We want the volume per atom of Cd3SeS2 (Cm) to come to 28.94 Å³, give or take 0.30 Å³, and we look for the share of S replaced by Te that does this. Each run is a PBE calculation in the unnamed plane-wave code. Keep in mind that runs are possible only at 0, 25, 50, 75 and 100 %.

At 0 %, the starting point, the result is 27.23 Å³. The first run used a setting at one end of the range, and its value came out too low. That leaves only settings on one side, so the next run uses 50 %, which gives 30.44 Å³. Fitting a straight line through the last two results gives about 27 %. The next run is at 25 %, as close as we can get, and it gives 28.81 Å³. This matches the target of 28.94 Å³ within the tolerance, so the search stops after three runs.

All the runs above appear in the table below, in the order in which they were performed.

```
share replaced (%),volume per atom (Å³)
0,27.23
50,30.44
25,28.81
```